We want the biaxial strain in its plane at which InBiTeSe2 (single layer) has a band gap of 0.87 eV, to within 0.01 eV. The runs use PBEsol in Quantum ESPRESSO 7.5. The available settings are -1, -0.5, 0, +0.5 and +1 %. There are no runs at any other setting.

First run, at 0 %: 0.85 eV. That is too low, and one run does not tell us which way to go. So a second run at +0.5 %: it gives 0.87 eV. This lies within the tolerance of the target, and the search is done.